### Finding the biaxial strain in the (001) plane that gives Al2O3 (C2/m) a chosen mean nearest-neighbour distance

The mean nearest-neighbour distance of Al2O3 (C2/m) depends on the biaxial strain in the (001) plane. We look for the biaxial strain in the (001) plane that gives 1.809 Å, within 0.001 Å. For this we run CHGNet 0.3.0 calculations in the chgnet package. The runs are limited to -1.6, -0.8, 0, +0.8 and +1.6 %.

At 0 %, the first run gives 1.803 Å.

So far the result is too low. Since stretching a crystal usually moves its atoms apart, we move to +0.8 %. The result is 1.805 Å.

By a straight line through the last two points, the target lies at about +2.40 %. We run at +1.6 %, the nearest setting. This gives 1.808 Å.

The result agrees with 1.809 Å within the tolerance. The search ends after three runs.